We search 10 crystals of space group Fm-3m that contain antimony for a formation energy of −0.34 eV/atom, allowing 0.05 eV/atom. The formation energy of each candidate is computed separately with PBE in VASP. Earlier calculations give the mean nearest-neighbour distance of each candidate:

| candidate | mean nearest-neighbour distance (Å) |
|---|---|
| Ca2SbPO6 | 1.99 |
| Cs2AgSbBr6 | 3.07 |
| ScHg2SbO6 | 2.17 |
| Ca2SbPSe6 | 2.70 |
| Cs3Sb | 4.05 |
| ScCd2SbO6 | 2.15 |
| Cs2AgSbI6 | 3.28 |
| Ca2SbPS6 | 2.53 |
| Pt7Sb | 2.84 |
| K2AgSbCl6 | 2.88 |

Candidates are chosen using a trend seen in earlier results for crystals of space group Fm-3m that contain antimony. Those with a larger mean nearest-neighbour distance mostly show a higher formation energy.

We begin with ScHg2SbO6, which gives −1.27 eV/atom. Since the value is below the target, we turn to Cs2AgSbBr6, with a larger mean nearest-neighbour distance of 3.07 Å. It returns −1.18 eV/atom. To raise the value, the next candidate has a larger mean nearest-neighbour distance. This is Cs3Sb at 4.05 Å, giving −0.34 eV/atom. This is within the tolerance, so this crystal is the one sought.